We search 9 crystals that contain antimony for a minimum direct gap of 0.27 eV, allowing 0.06 eV. One candidate at a time is calculated with PBE in FLEUR MaX-R8.1. All calculations start from structures that had been relaxed with PBEsol.

Each candidate comes with its mean atomic mass, which is already known:

| candidate | structure | mean atomic mass (u) |
|---|---|---|
| GaBSbAs | R3m | 69.30 |
| K2AgSbCl6 | Fm-3m | 52.05 |
| Al3GaSb4 | Amm2 | 79.71 |
| LiSbSeO | R3m | 55.92 |
| Ca3SbP | Pmm2 | 54.59 |
| AlGaInSb3 | Imm2 | 96.13 |
| TlSbI4 | Cmmm | 138.96 |
| AlGa2Sb3 | I-4m2 | 88.62 |
| AlSbN2 | Pmc2_1 | 44.19 |

Guide for the search: in earlier results for crystals that contain antimony, a higher mean atomic mass mostly came with a smaller minimum direct gap.

Starting with AlSbN2, the minimum direct gap comes out as 1.06 eV. Above the target: the next choice is Al3GaSb4, with a higher mean atomic mass of 79.71 u, giving 0.53 eV. A straight line through the last two results puts the target at a mean atomic mass of about 97.13 u. Of the remaining candidates, AlGaInSb3 comes nearest, at 96.13 u, and gives 0.24 eV. Its value matches the target of 0.27 eV within the tolerance, so this is the crystal we were looking for.